Our question is which of 10 crystals that contain lead has a formation energy of -2.295 eV/atom, allowing a tolerance of 0.070 eV/atom. We calculate the formation energy with PBE in VASP, one candidate after another. Before calculating anything, we collect the known mean atomic mass of every candidate in a table.

| candidate | mean atomic mass (u) |
|---|---|
| BaCa2PbO (P4/mmm) | 88.1 |
| SiPb2 (Imm2) | 147.5 |
| Ba2Pb (Pnma) | 160.6 |
| PbSbPO6 (P312) | 50.7 |
| Ca4SnPbO8 (P2/m) | 43.9 |
| Hg2Pb3Se2S3 (R3m) | 127.7 |
| ScPb2BiO6 (Fm-3m) | 76.4 |
| ZnPb2Te3 (I4/mmm) | 143.8 |
| ZnCu2PbS4 (I-4) | 66.0 |
| Si3Pb3Sb8 (Pm) | 120.0 |

To choose among the candidates, we rely on earlier results for crystals that contain lead. In those, a higher mean atomic mass has mostly been accompanied by a higher formation energy.

To get started, we calculate ZnCu2PbS4 and obtain -0.363 eV/atom. This is too high, so we next try a crystal with a lower mean atomic mass: Ca4SnPbO8, whose mean atomic mass is 43.9 u. It gives -2.323 eV/atom. This crystal therefore meets the target of -2.295 eV/atom within the tolerance, and the search stops after two runs.